**Pressure and the maximum zone-centre phonon frequency without LO shift of AlIn2SbAs2 (P3m1)**

PBEsol calculations in VASP 6.6.1 locate the pressure that gives AlIn2SbAs2 (P3m1) a maximum zone-centre phonon frequency without LO shift of 315.1 cm⁻¹, within 0.8 cm⁻¹. The available runs cover 0, 1, 2 and 3 GPa and no settings in between.

A first calculation at 0 GPa returns 303.4 cm⁻¹. The search opens at the extreme end of the range, and the result there is too low. That leaves settings on one side only. We run 1 GPa next and obtain 308.9 cm⁻¹. A straight line through the last two runs reaches the target at about 2.1 GPa. The nearest available setting is 2 GPa, which gives 314.6 cm⁻¹. That meets the target of 315.1 cm⁻¹ within the tolerance, and the search stops.

The runs described above appear below in chronological order.

```
pressure (GPa)  max. phonon at Γ, no LO shift (cm⁻¹)
0                                              303.4
1                                              308.9
2                                              314.6
```